The question here is which pressure brings the lattice parameter b of NbWMo2S8 (Pmm2) to 11.5760 Å, with a tolerance of 0.0300 Å. The runs were done with PBE+D3(BJ) in GPAW. Only the settings 0, 1.5, 3 and 6 GPa are available for runs.

At 0 GPa, the first result is 11.9189 Å.

The value so far is too high. Since pressure usually shortens the lattice parameters, the next run uses 3 GPa, which gives 11.5895 Å. This is within the tolerance, so the search ends here.